We are looking for a crystal among 11 crystals that contain vanadium whose formation energy is -0.379 eV/atom to within 0.020 eV/atom. The formation energy is calculated for one candidate after another, using PBE+D3(BJ) in VASP. For each candidate, the volume per atom is known from previous calculations. These values are collected here.

<table>
<tr><th>candidate</th><th>volume per atom (Å³)</th></tr>
<tr><td>VW3S8 (Imm2)</td><td>17.10</td></tr>
<tr><td>V2WMoS8 (Pmm2)</td><td>16.83</td></tr>
<tr><td>Ta3VSe8 (P3m1)</td><td>20.50</td></tr>
<tr><td>VReSe4 (P-6m2)</td><td>19.00</td></tr>
<tr><td>VSnS4 (P-6m2)</td><td>18.90</td></tr>
<tr><td>VMo2Se3S3 (P3m1)</td><td>18.09</td></tr>
<tr><td>VWS4 (P-3m1)</td><td>16.92</td></tr>
<tr><td>VInP2Cl2 (P-6m2)</td><td>21.57</td></tr>
<tr><td>VCrS4 (P-6m2)</td><td>15.88</td></tr>
<tr><td>V2Te3Se (P3m1)</td><td>22.73</td></tr>
<tr><td>VInP2Br2 (Pm)</td><td>21.08</td></tr>
</table>

To choose among the candidates, we relied on a trend seen in earlier results for crystals that contain vanadium: a larger volume per atom mostly goes with a higher formation energy.

1. We start with VWS4. Its formation energy is -0.969 eV/atom.
2. Since we are below the target, we look for a larger volume per atom. For VInP2Cl2 it is 21.57 Å³, and the result is -0.434 eV/atom.
3. A linear estimate from the last two results points to a volume per atom of roughly 22.05 Å³. Among the crystals not yet calculated, V2Te3Se is nearest at 22.73 Å³, and we obtain -0.380 eV/atom.

This crystal is therefore the one we set out to find, with -0.379 eV/atom as the target, and no further candidates needed checking.